## Searching crystals that contain antimony for a given band gap

The search covers 10 crystals that contain antimony. For each candidate, GPAW calculates the band gap with PBEsol. The target is 0.6 eV, with a tolerance of 0.1 eV. The crystal structures were relaxed beforehand with r2SCAN.

Each candidate's mean atomic mass is available before the search starts. The values are as follows.

```
candidate             mean atomic mass (u)
Al2Ga2Sb3As (R3m)                       79
Ga3SbAsP (Imm2)                         73
PbBiSbS3O3 (P1)                         76
WMoSbAsP2 (Pm)                          90
PbSb2S3O3 (Cm)                          66
WMoSbAsP2 (Cm)                          90
Al2Ga6In4Sb9As3 (Cm)                    94
Al2B3Sb5 (C2)                           70
Al8SbAs4PN2 (Fmm2)                      44
CaSn2Sb2 (P-3m1)                       104
```

The choice of candidates is guided by earlier results for crystals that contain antimony. In these, the band gap is mostly smaller when the mean atomic mass is higher.

The first calculation is for CaSn2Sb2. The band gap is 0.0 eV. Since the value is too low, the next crystal needs a lower mean atomic mass. WMoSbAsP2 (Pm) has a mean atomic mass of 90 u. Its calculated value is 0.0 eV. This result is too low. The next candidate therefore has a lower mean atomic mass. It is Al2B3Sb5, with a mean atomic mass of 70 u. Its result is 0.7 eV. This crystal meets the tolerance. The search among candidates is complete.